The aim here is to find the pressure at which the mean nearest-neighbour distance of WTeSe3O3 (Cmm2) reaches 2.101 Å, within 0.001 Å. The calculations use PET-OMAD-S in UPET 0.3.1. Only the settings 0, 1, 2 and 3 GPa were available for the calculations.

At 0 GPa, the first calculation gives 2.120 Å.

The value so far is too high. Since pressure usually brings the atoms closer together, the next setting should lie on the side that corrects this, so we try 1 GPa, which gives 2.117 Å.

We are closer, but not there yet, so we continue in the same direction to 3 GPa, which gives 2.101 Å.

With this result inside the tolerance, we can stop the search.